This search covers 12 crystals that contain molybdenum. The goal is a density of 7.62 g/cm³, within 0.20 g/cm³. Candidates are calculated one at a time with r2SCAN+SOC in the unnamed plane-wave code.

The following table gives the known mean atomic mass of every candidate.

```
candidate	mean atomic mass (u)
MoC (P6_3/mmc)	54
VMoC (P2/m)	53
MoN (P6_3/mmc)	55
MoGe2 (I4/mmm)	80
TaWMo2N2 (P4mm)	97
TaMoSi2Ge2 (I4_1md)	80
Ta2GaMo (Heusler)	132
MoP2 (C2/m)	53
TaMoN2 (Pmm2)	76
Mo2N (rutile)	69
RhIrWMo (Pmmm)	144
Mo2C (CdI2 type)	68
```

For crystals that contain molybdenum, earlier results link two properties. A higher mean atomic mass mostly comes with a higher density. We pick candidates with this in mind. We begin with Ta2GaMo, which gives 13.25 g/cm³. The result is above the target. The next candidate should have a lower mean atomic mass. We take TaMoN2, whose mean atomic mass is 76 u. It gives 12.14 g/cm³. This is too high. So we pick a crystal with a lower mean atomic mass: VMoC, with 53 u. It gives 7.55 g/cm³. This is the crystal we were looking for. The search stops here.